This search looks for the share of Ca replaced by Mg at which the transverse speed of sound of CaO (rock salt) hits 4.84 km/s to within 0.06 km/s, using PBEsol as implemented in VASP. Calculations can be done at 0, 25, 50, 75 and 100 %, and at no other setting.

A first calculation at 50 % yields 5.25 km/s. That is too high, and a single run does not tell us which way to go, so we make a second run at 75 %. It gives 5.54 km/s.

A straight line through the last two runs reaches the target at about 15 %. The nearest setting we can use is 25 %, and it gives 5.02 km/s. From the last two runs, a straight line predicts the target at roughly 8 %. The nearest setting on offer is 0 %. It yields 4.84 km/s. That is within the tolerance, so the search ends here.